For HfTi3N2 (Pmn2_1), the biaxial strain in the (001) plane is sought at which the strain normal to the plane equals 2.624 % within 0.200 %. All runs use PBEsol in VASP 6.6.1. The data cover the settings -2.4, -1.2, +1.2 and +2.4 % and no others.

A first calculation at +2.4 % returns −2.155 %.
So far the result is too low, and a crystal that is stretched in a plane usually gets thinner across it. The search therefore moves to +1.2 %, which gives −1.125 %.
The last two runs, joined by a straight line, point to roughly −3.2 %. −2.4 % is the closest setting available and yields 2.548 %.
Here the result is close enough to 2.624 % to fall within the tolerance, which ends the search.

For reference, the runs appear here in the order in which they were made.

```json
[
  {"strain (%)": 2.4, "normal strain (%)": -2.155},
  {"strain (%)": 1.2, "normal strain (%)": -1.125},
  {"strain (%)": -2.4, "normal strain (%)": 2.548}
]
```